Selection of a crystal by density from crystals of two elements

The task was to identify which of 11 crystals of two elements has a density of 6.455 g/cm³ within 0.300 g/cm³. The density was computed successively for individual candidates with HSE03 in the unnamed code. The following table gives the known mean atomic mass of each candidate.

```json
[
  {"candidate": "WMo3 (Immm)", "mean atomic mass (u)": 118},
  {"candidate": "Al2Pd (P-62m)", "mean atomic mass (u)": 53},
  {"candidate": "AuSi4 (Ccce)", "mean atomic mass (u)": 62},
  {"candidate": "In7Ag (P-6m2)", "mean atomic mass (u)": 114},
  {"candidate": "WN (WC type)", "mean atomic mass (u)": 99},
  {"candidate": "ZnSe (rock salt)", "mean atomic mass (u)": 72},
  {"candidate": "VMo3 (Immm)", "mean atomic mass (u)": 85},
  {"candidate": "AuSn4 (Ccce)", "mean atomic mass (u)": 134},
  {"candidate": "CoSi2 (fluorite)", "mean atomic mass (u)": 38},
  {"candidate": "NbAs (I4_1md)", "mean atomic mass (u)": 84},
  {"candidate": "Al2Ni (P-62m)", "mean atomic mass (u)": 38}
]
```

Earlier results establish a tendency within crystals of two elements: those with a higher mean atomic mass mostly have a higher density. The candidates were chosen with this in mind.

The calculation for CoSi2, taken first, gives 5.132 g/cm³. To raise the result, we selected a crystal with a higher mean atomic mass: AuSi4, at 62 u. Its calculation yields 6.373 g/cm³. The result lies within the tolerance, and this crystal is therefore the one sought.